A value of the strain along [001] under uniaxial stress is looked for at which the band gap of Ba2HfTiO6 (P4/mmm) lies within 0.004 eV of 3.871 eV. The calculations are done in GPAW with GLLB-SC. The crystal structures used here had been relaxed beforehand with a different method, PBEsol. The choice of settings is limited, since a run can be set up only at -1.5, -0.75, 0, +0.75 and +1.5 %.

The first run is made at +0.75 %, and a value of 3.831 eV is obtained.

Here the result lies too low. To find out which way to go, a second run is needed, and it is made at -0.75 %. A value of 3.883 eV is obtained.

The target lies between the results at -0.75 % and +0.75 %, so the next run is made at 0 %, between the two. It gives 3.873 eV.

The required accuracy has been reached, and the search is finished with three runs.

If the runs are interpolated, exactly 3.871 eV would be reached at about +0.036 %.